## Finding the biaxial strain in the (0001) plane that gives PtSe2 (CdI2 type) a chosen Fermi velocity

The biaxial strain in the (0001) plane is varied until the Fermi velocity of PtSe2 (CdI2 type) comes to 4.51 ×10⁵ m/s, within 0.03 ×10⁵ m/s. The runs use vdW-DF-cx in VASP 6.6.1. Only -3, -2, -1 and 0 % are possible as settings for the runs.

The first run, at 0 %, gives 4.65 ×10⁵ m/s. The first run used a setting at one end of the range, and its result was too high. Only settings on one side of it remain. The next run uses -1 % and gives 4.49 ×10⁵ m/s. This is within the tolerance, and the search ends after two runs.